Adjusting biaxial strain in the (001) plane to reach a target volume per atom in NiAg2Sn (P4/nmm)

The aim is to find the biaxial strain in the (001) plane that brings the volume per atom of NiAg2Sn (P4/nmm) to 16.001 Å³, within a tolerance of 0.010 Å³. The calculations are carried out with PET-OMAD-S in UPET 0.3.1. Only the settings -4.5, -3, -1.5 and 0 % were available for the calculations.

The initial run at 0 % returned 16.138 Å³.
Given that stretching a crystal usually gives it more volume, a value that is too high indicates on which side the next setting should lie. Accordingly, −1.5 % was chosen and gave 16.085 Å³.
According to a linear estimate based on the last two runs, the target lies at about −3.9 %. The nearest possible setting is −4.5 %, and it gave 15.869 Å³.
A straight line through the last two runs reaches the target at about −2.7 %. The nearest available setting, −3 %, gave 15.999 Å³.
The target is thus met within the tolerance, and the search concludes.

The table below records each of these runs in the sequence in which it was performed.

| strain (%) | volume per atom (Å³) |
|---|---|
| 0 | 16.138 |
| −1.5 | 16.085 |
| −4.5 | 15.869 |
| −3 | 15.999 |